## Change in volume per atom of SrSnO3 (Imma) versus pressure: search for a target value

The change in volume per atom of SrSnO3 (Imma) should reach -3.17 %, within 0.20 %. The pressure needed for this is found by WC calculations in SIESTA. The available settings are limited to 2.5, 5, 7.5 and 10 GPa.

At 7.5 GPa, the first run yields -4.42 %. Too low, and the direction is not yet known. A probe at 2.5 GPa gives -1.60 %. Fitting a straight line to the last two runs puts the target near 5.3 GPa. At 5 GPa, the nearest available setting, the result is -3.08 %. This is within tolerance of the target, -3.17 %, and the search ends after three runs.